# What pressure gives Al7As2P3N2 (Cm) the wanted band gap

Question: at which pressure does the band gap of Al7As2P3N2 (Cm) reach 1.646 eV, within 0.007 eV? I answer it with HSE06@PBE calculations in GPAW. Structure relaxation was done earlier, with PBEsol. Runs are possible at 0, 1.5, 3 and 6 GPa only, so I have to work with those points.

I start at 6 GPa, which gives 1.511 eV. With the first run at an end of the range and its value too low, only settings on one side remain. I tried 3 GPa and got 1.574 eV. A straight line through the last two runs reaches the target at about -0.4 GPa. The nearest available setting is 0 GPa, which gives 1.647 eV. Close enough to 1.646 eV. I stop the search after three runs.

Table of all runs so far, in the order made:

| pressure (GPa) | band gap (eV) |
|---|---|
| 6 | 1.511 |
| 3 | 1.574 |
| 0 | 1.647 |